To find which of 12 crystals of two elements reaches a minimum direct gap of 1.59 eV within 0.07 eV, calculations with LAK in VASP are made candidate by candidate. The crystal structures had been relaxed with PBE+D3(BJ) before these calculations. The table below lists the mean atomic mass, already known, for each candidate.

\begin{tabular}{lrr}
\hline
candidate & structure & mean atomic mass (u) \\
\hline
Al2S3 & P-3m1 & 30.03 \\
GaSe & P6\_3/mmc & 74.35 \\
SnS2 & P6\_3mc & 60.94 \\
InTe & R3m & 121.21 \\
Sb2S3 & C2/m & 67.94 \\
MoSe2 & P6\_3/mmc & 84.63 \\
CdCl2 & R-3m & 61.10 \\
SnS2 & CdI2 type & 60.94 \\
Sb2Se3 & Pnma & 96.09 \\
InSe & R3m & 96.90 \\
Bi2Te3 & R-3m & 160.15 \\
InSe & P6\_3/mmc & 96.90 \\
\hline
\end{tabular}

Since earlier results for crystals of two elements show a higher mean atomic mass mostly going with a smaller minimum direct gap, the candidates are chosen accordingly.

Calculated first, SnS2 (P6_3mc) gives 2.11 eV.

With the result above the target, GaSe is chosen for its higher mean atomic mass of 74.35 u. It gives 1.72 eV.

Taking a straight line through the last two results, a mean atomic mass of about 78.82 u should meet the target. This makes MoSe2, at 84.63 u, the next choice, and it gives 1.62 eV.

The crystal thus meets the target within the tolerance, and the search ended.